# Selecting, from crystals of space group P-3m1 that contain tungsten, a crystal of given density

This section searches 13 crystals of space group P-3m1 that contain tungsten for one whose density equals 10.0 g/cm³, allowing a deviation of 0.4 g/cm³. Each candidate is calculated separately in the unnamed plane-wave code with PBE.

Values of the mean atomic mass, available beforehand for every candidate, are collected in the table below.

```
candidate  mean atomic mass (u)
CaW2                      135.9
Sc7W                       62.3
RbW2                      151.0
K3W2                       97.0
W                         183.8
Al3WO2                     49.5
Co2W                      100.6
SrWN2                      74.9
Ti5WN6                     42.3
Ti5WC6                     41.3
Ti2WN3                     53.6
NiPdIrWMo                 127.4
Ti2WC3                     52.6
```

Among crystals of space group P-3m1 that contain tungsten, a higher mean atomic mass has generally been found to accompany a higher density in earlier results. The selection of candidates is guided accordingly.

The search begins with SrWN2, for which the calculation gives 9.5 g/cm³. The result is below the target, which points to a crystal with a higher mean atomic mass. For K3W2, with a mean atomic mass of 97.0 u, the value obtained is 3.8 g/cm³. Against the expected tendency, K3W2 takes the value further from the target. Evidently, the mean atomic mass does not determine the outcome on its own. Since the result falls short of the target, the next candidate is chosen with a higher mean atomic mass. This is RbW2, with a mean atomic mass of 151.0 u, and its calculation yields 10.0 g/cm³. As this value is within the tolerance of the target, the search is concluded, and this crystal is the one sought.